Which of 8 crystals of the CsCl type has an effective hole mass of 0.869 mₑ, within 0.030 mₑ? The candidates were calculated one at a time with r2SCAN in VASP 6.6.1 to answer this. The table below lists the band gap of each candidate, as known from earlier calculations.

```
candidate  band gap (eV)
KI                   4.0
CaSe                 1.2
SrO                  3.2
CsI                  4.5
TlI                  2.1
CsAu                 1.3
InI                  1.2
RbI                  4.1
```

Earlier results for crystals of the CsCl type show that those with a larger band gap mostly have a larger effective hole mass, and this guided the choice of candidates.

Starting with SrO, the calculation yields 0.762 mₑ. Since the result lies below the target, the next candidate has a larger band gap. It is KI, at 4.0 eV, and it gives 0.852 mₑ. The value is close enough to 0.869 mₑ to identify this crystal as the one sought, after two runs.